The minimum direct gap of MgCdSe2 (I-42d) depends on the thickness of a film with (110) faces. We seek the setting that gives 2.577 eV, within 0.030 eV, using calculations with r2SCAN in VASP. All structures entered the calculations in the form obtained from an earlier relaxation with PBEsol. Calculations are available only at the following settings: 4.2, 8.5, 12.7 and 17 Å.

The first run, at 12.7 Å, gives 2.442 eV.
The value falls short of the target, but one run does not tell us which way to proceed. We therefore try 17 Å, which gives 2.363 eV.
Since the last step went the wrong way, we reverse direction and try 8.5 Å. This gives 2.578 eV.
This agrees with the target within the tolerance, and the search concludes.